**Finding a crystal with the wanted minimum direct gap among crystals of two elements**

I was looking for one among 15 crystals of two elements with a minimum direct gap of 3.2 eV, to within 0.2 eV. Each candidate was calculated in turn in CP2K using PBE+D3. Before these runs, the structures had already been relaxed with PBE. The table below gives the known mean atomic mass of each candidate.

| candidate | structure | mean atomic mass (u) |
|---|---|---|
| SiO2 | I4/mmm | 20 |
| Ga2O3 | R-3c | 37 |
| GeO2 | P6_222 | 35 |
| SiO2 | Pna2_1 | 20 |
| SiO2 | P3_121 | 20 |
| AlAs | zinc blende | 51 |
| SnC | R3m | 65 |
| ZnAs | Pbca | 70 |
| GeO2 | Pbcn | 35 |
| BaSe | rock salt | 108 |
| CdS | wurtzite | 72 |
| Ge3N4 | P6_3/m | 39 |
| AgP2 | P2_1/c | 57 |
| MgS | P6_3mc | 28 |
| SnC | zinc blende | 65 |

I relied on a trend seen in earlier results for crystals of two elements: a higher mean atomic mass mostly came with a smaller minimum direct gap.

My first pick was SnC (zinc blende), with a result of 1.5 eV.

That was too low, so I took a crystal with a lower mean atomic mass next: Ge3N4, with a mean atomic mass of 39 u. It gave 1.8 eV.

The result was below the target, so the next candidate needed a lower mean atomic mass. I chose SiO2 (I4/mmm) (20 u), which gave 5.3 eV.

Joining the last two results with a straight line gave about 31 u for the mean atomic mass needed. I picked MgS (28 u), the nearest one left, and got 3.2 eV.

That matched the target of 3.2 eV within the tolerance, which made this crystal the answer.